### Tuning the mean nearest-neighbour distance of Sc4InN5 (C2/m) through the thickness of a film with (100) faces

To find the thickness of a film with (100) faces at which Sc4InN5 (C2/m) attains a mean nearest-neighbour distance of 2.0747 Å, within 0.0070 Å, we performed a series of PET-OMAD-S calculations with UPET. Since runs are possible only at 4.6, 9.2, 13.8 and 18.4 Å, the answer is restricted to these values.

The search started from 4.6 Å, which gives a value of 2.0076 Å.
The opening run used an extreme setting and fell short of the target. This left settings on only one side to test, so 9.2 Å was tried next and yielded 2.0767 Å.
The result is thus within the tolerance, and the search concluded after two runs in total.